Among 15 crystals that contain tantalum, we looked for one with a minimum direct gap of 2.726 eV, within 0.100 eV. The minimum direct gap was calculated with G0W0@PBE in VASP, candidate by candidate. The crystal structures had been relaxed with PBEsol before these calculations.

Each candidate came with a known mean atomic mass, shown below.

\begin{tabular}{lr}
\hline
candidate & mean atomic mass (u) \\
\hline
LaTaO4 (P-4m2) & 63.98 \\
Ba2YTaO6 (Fm-3m) & 64.05 \\
TaGaC2 (P6\_3mc) & 68.67 \\
ScTaO4 (P2\_1) & 48.32 \\
CaTa2O6 (P-31m) & 55.33 \\
TaAlO4 (P-4m2) & 45.32 \\
YTaO4 (P-4m2) & 55.64 \\
TaAlO4 (P2/c) & 45.32 \\
Ba2TaBiO6 (R-3) & 76.06 \\
ScTaO4 (Cmmm) & 48.32 \\
TaNbO5 (Cm) & 50.55 \\
Na2TaNbO6 (R3) & 41.58 \\
NaTaN2 (R-3m) & 57.99 \\
Ba2TaAlO6 (P4/mmm) & 57.86 \\
TaTl3Se4 (I-43m) & 138.75 \\
\hline
\end{tabular}

For crystals that contain tantalum, earlier data linked mean atomic mass and minimum direct gap. A higher mean atomic mass mostly came with a smaller minimum direct gap. That guided which candidate we tried.

We started with LaTaO4. It gave 3.703 eV.

Too high. The next candidate needed a higher mean atomic mass. Ba2TaBiO6 had 76.06 u and gave 3.453 eV.

That was too high. So a crystal with a higher mean atomic mass came next: TaTl3Se4, with 138.75 u. It gave 2.750 eV.

With 2.750 eV, TaTl3Se4 was close enough to 2.726 eV. The search used three runs.